The biaxial strain in the (010) plane needed for a given volume per atom of Bi2Sb2Te3S3 (Cm)

The aim is to find the biaxial strain in the (010) plane that brings the volume per atom of Bi2Sb2Te3S3 (Cm) to 28.350 Å³, to within 0.080 Å³. Each run is a calculation with PBE+D3(BJ) in VASP. Calculations are available only at -2, -1, 0, +1 and +2 %.

At 0 %, the first calculation gives 28.558 Å³. So far the value is too high. It is known that stretching a crystal usually gives it more volume, and this points to -1 % as the next setting. The calculation there gives 28.168 Å³. Since -1 % and 0 % are neighbouring settings whose results bracket the target of 28.350 Å³, and neither is within the tolerance, no setting fits. The best available is -1 %, giving 28.168 Å³. Joining the two results by a straight line suggests about -0.5 %.